### Search over pressure for a target elastic constant C11 in Mg2Ge (antifluorite)

We search for the pressure at which the elastic constant C11 of Mg2Ge (antifluorite) reaches 130.26 GPa within 1.00 GPa, computing each run with PBEsol in VASP. The setup permits runs at 0, 1.5, 3 and 4.5 GPa. No intermediate or further settings enter the calculation.

At 0 GPa, the first calculation yields 112.36 GPa. With the first setting at the edge of the range and its value too low, the search has only one direction to go. It proceeds to 1.5 GPa, which gives 121.50 GPa.

A straight line through the two latest runs points to about 2.9 GPa. The closest available setting, 3 GPa, returns 129.85 GPa. That meets the tolerance, so no further run is needed.